Which biaxial strain in the (001) plane gives AlWO4 (Cmmm) a density of 7.50 g/cm³ within 0.01 g/cm³? Runs with r2SCAN in VASP answer this. Runs are possible only at -0.75, 0, +0.75 and +1.5 %.

First run at 0 % gives 7.65 g/cm³.

The value so far is too high. Since stretching a crystal usually lowers its density, the next setting is +1.5 %, which gives 7.50 g/cm³.

That matches 7.50 g/cm³ within tolerance, and the search stops here, after two runs.